There are 15 candidates, all of them crystals of space group F-43m. We want one with a Debye temperature of 524 K, accurate to 20 K. The calculations use SevenNet-0, run in SevenNet. Before starting, we collect the mean nearest-neighbour distance of each candidate. These results come from earlier calculations and appear in the table below.

```json
[
  {"candidate": "Mg4SiSnO8", "mean nearest-neighbour distance (Å)": 1.8887},
  {"candidate": "Al4CdCuO8", "mean nearest-neighbour distance (Å)": 1.9563},
  {"candidate": "V4GaTe8", "mean nearest-neighbour distance (Å)": 2.6820},
  {"candidate": "RbKHfCl6", "mean nearest-neighbour distance (Å)": 2.7207},
  {"candidate": "ZrSiO4", "mean nearest-neighbour distance (Å)": 1.6908},
  {"candidate": "TiNbFe4", "mean nearest-neighbour distance (Å)": 2.5244},
  {"candidate": "GaInSb2", "mean nearest-neighbour distance (Å)": 2.7620},
  {"candidate": "TaMnAlCo", "mean nearest-neighbour distance (Å)": 2.5881},
  {"candidate": "Sc2ZnN2F2", "mean nearest-neighbour distance (Å)": 2.1600},
  {"candidate": "TiNbRhMo", "mean nearest-neighbour distance (Å)": 2.7447},
  {"candidate": "MgSc4ZnO8", "mean nearest-neighbour distance (Å)": 2.0722},
  {"candidate": "MgZnIn4S8", "mean nearest-neighbour distance (Å)": 2.4977},
  {"candidate": "V4FeS8", "mean nearest-neighbour distance (Å)": 2.3000},
  {"candidate": "MgZnAl4O8", "mean nearest-neighbour distance (Å)": 1.9388},
  {"candidate": "TiNbCo4", "mean nearest-neighbour distance (Å)": 2.5000}
]
```

Earlier results for crystals of space group F-43m show a trend. Those with a larger mean nearest-neighbour distance mostly have a lower Debye temperature. We use this to guide the choice.

1. The first candidate is TiNbCo4. Its Debye temperature comes out as 371 K.
2. The result falls short of the target. The next candidate should have a smaller mean nearest-neighbour distance. We take Sc2ZnN2F2, whose mean nearest-neighbour distance is 2.1600 Å, and obtain 368 K.
3. With Sc2ZnN2F2, the search took a step backwards. The mean nearest-neighbour distance is evidently not the only influence. We keep searching. We are below the target. We therefore move to a smaller mean nearest-neighbour distance. The candidate Mg4SiSnO8 has 1.8887 Å and gives 627 K.
4. The linear estimate gives a mean nearest-neighbour distance of 1.9966 Å. The best match left is Al4CdCuO8, at 1.9563 Å. The calculation gives 517 K.

This lies within the tolerance. The search therefore stops at this crystal.